Searching crystals of three elements for a given reflectance at 589 nm

One of 13 crystals of three elements is to be found whose reflectance at 589 nm is 59.98 %, to within 2.00 %. r2SCAN calculations in VASP treat one candidate at a time. Each candidate's band gap, as found in earlier calculations, is given in the table.

| candidate | structure | band gap (eV) |
|---|---|---|
| MgSiO3 | Cmcm | 6.0 |
| NbCo2Ag | Pm-3m | 0.0 |
| Hf3NbAl12 | Im-3m | 0.0 |
| PbZrO3 | cubic perovskite | 2.8 |
| Ca4H3F5 | P-43m | 5.4 |
| LaSO | Cmce | 1.9 |
| Cu2SiSe3 | Cc | 0.7 |
| MgW2O6 | P-31m | 0.0 |
| CuBSe2 | I-42d | 1.7 |
| Ga8AgAu | C222 | 0.0 |
| CdHg3S4 | Pm-3m | 0.0 |
| HfGeO3 | cubic perovskite | 1.8 |
| Al3GaC3 | Pm | 1.5 |

The choice uses a trend from earlier results for crystals of three elements: where the band gap is larger, the reflectance at 589 nm is mostly lower. The first candidate is PbZrO3. Its reflectance at 589 nm comes out as 20.00 %. To raise the result, the next crystal has a smaller band gap: NbCo2Ag, 0.0 eV, giving 61.27 %. The search is over: this is the crystal sought. Total: two runs.